The question to be answered is which of 14 crystals that contain titanium has a density of 6.06 g/cm³, within 0.20 g/cm³. The density is calculated for one candidate at a time with PBEsol in VASP.

Below, each candidate is listed together with its known mean atomic mass.

| candidate | structure | mean atomic mass (u) |
|---|---|---|
| TiHgO3 | R-3c | 59.29 |
| TiAlNiIr | P4mm | 81.44 |
| Zr2HfTi2NbN6 | Amm2 | 52.80 |
| TiSn3TeSe3S4 | Cm | 74.73 |
| Ti4TaSiGe6 | P2 | 69.69 |
| BaSrTiNbO6 | F-43m | 46.17 |
| ZrTiAl6 | P4/nmm | 37.62 |
| TiCu4Ru | F-43m | 67.19 |
| TiO | rock salt | 31.93 |
| HfTi3Si4 | Pmmm | 54.30 |
| ZrTi2TaSi4 | Pm | 60.03 |
| Ti2AlNiCu12 | Fmm2 | 59.00 |
| ZrTi7Si8 | Pmmm | 40.69 |
| TiTa2W2C5 | I4/mmm | 83.75 |

Earlier results for crystals that contain titanium show that those with a higher mean atomic mass mostly have a higher density. This is used to guide the choice of the next candidate.

A first calculation is made for TiCu4Ru, giving 9.05 g/cm³. As the result is too high, Zr2HfTi2NbN6 is taken next, its mean atomic mass of 52.80 u being lower. The calculation gives 8.14 g/cm³. The value lies above the target. A candidate with a lower mean atomic mass is therefore needed, and ZrTi7Si8, with 40.69 u, is calculated, giving 4.65 g/cm³. Drawing a straight line through the two most recent results places the target near a mean atomic mass of 45.58 u. The candidate closest to this is BaSrTiNbO6 (46.17 u), which yields 6.00 g/cm³. The crystal sought has thus been found, after four runs.